Biaxial strain in the (001) plane required for a target band gap in Sc5InN6 (P2/m)

Calculations with HSE06 in the unnamed plane-wave code were used to find the biaxial strain in the (001) plane at which the band gap of Sc5InN6 (P2/m) came to 1.46 eV, to within 0.01 eV. The calculations used structures previously relaxed with PBEsol. Runs were available for 0, +0.8, +1.6 and +2.4 %, and only for these.

Starting at 0 %, the calculation returned 1.56 eV. Next came +0.8 %, which gave 1.53 eV. It was chosen because the first run, made at an extreme setting, had given a value that was too high, leaving settings on one side only.

From the last two runs, a linear estimate placed the target near +2.67 %. Since +2.4 % was the closest available setting, it was used, giving 1.46 eV. Since this met the target within the tolerance, the search was complete after three runs.